This search looks for the strain along [111] under uniaxial stress that gives Si3SnC4 (P-43m) a maximum zone-centre phonon frequency without LO shift of 809.1 cm⁻¹, allowing 1.0 cm⁻¹. All runs are done in the unnamed code with LDA. Runs are possible only at the following settings: -3.6, -2.4, -1.2 and 0 %.

A first calculation at -2.4 % gives 816.8 cm⁻¹. Too high. A second run at -1.2 % is needed to see which way the value moves. It gives 808.7 cm⁻¹. That lies within the tolerance, so no further run is needed. Total: two runs. By interpolation, the value would equal 809.1 cm⁻¹ exactly at about -1.26 %.